Screening crystals that contain hafnium for a chosen band gap

Among 12 crystals that contain hafnium, one with a band gap of 1.380 eV is sought. The tolerance is 0.100 eV. Candidates are calculated one after another with vdW-DF in SIESTA. The structures used here come from an earlier relaxation with PBEsol.

The candidates and their known mean atomic mass are listed below.

| candidate | structure | mean atomic mass (u) |
|---|---|---|
| Hf2Si3GeN8 | Pm | 44.71 |
| ZrHf2Ti2O10 | R3m | 46.93 |
| Zr2Hf3B4N | R3m | 77.52 |
| Zr4HfN5 | Immm | 61.34 |
| Sr2HfSnO6 | I4/m | 56.84 |
| HfSi2 | Cmcm | 78.22 |
| BaHfAl2O6 | R32 | 46.58 |
| HfTiPb2O6 | Fm-3m | 73.68 |
| HfGe2 | Cmcm | 107.92 |
| Hf2Ti2VN5 | Imm2 | 57.37 |
| Sr3ZrHf2O9 | P4/mmm | 57.00 |
| KLaHf2O6 | P4/mmm | 63.10 |

Within crystals that contain hafnium, the band gap is mostly smaller where the mean atomic mass is higher. This rule from earlier results directs the search.

Candidate 1 is Sr2HfSnO6, with a band gap of 4.312 eV. This result is too high. A crystal with a higher mean atomic mass is therefore next. This is HfSi2, with a mean atomic mass of 78.22 u. It gives 0.000 eV. A straight line through the last two results puts the target at a mean atomic mass of about 71.38 u. Among the remaining candidates, HfTiPb2O6 comes nearest, at 73.68 u. It gives 2.518 eV. The straight line through the last two results points to a mean atomic mass of about 75.73 u. The next candidate is Zr2Hf3B4N, at 77.52 u. Its value is 0.000 eV. This search found no crystal that meets the target of 1.380 eV. After four runs, the expected mean atomic mass lies between 73.68 u and 77.52 u. None of the candidates not yet tried has a value there. The closest result came from HfTiPb2O6, at 2.518 eV.